The question addressed here is at which biaxial strain in the (100) plane the volume per atom of Ba2TiSi2O8 (P4bm) reaches 14.29 Å³, within 0.02 Å³, and it is answered by rigid-ion Morse calculations in LAMMPS. Calculations are available only at -2.25, -1.5, -0.75 and 0 %, so the answer can be given only in terms of these settings.

At 0 %, the initial run produces 14.67 Å³.

It is established that stretching a crystal usually gives it more volume. As the value found up to this point is too high, the search continued at -0.75 %, where the calculation gave 14.54 Å³.

From a straight line through the last two results, the target should be reached at about -2.19 %, and the run at the nearest available setting, -2.25 %, yields 14.28 Å³.

Since this agrees with the target of 14.29 Å³ within the tolerance, no further runs are needed.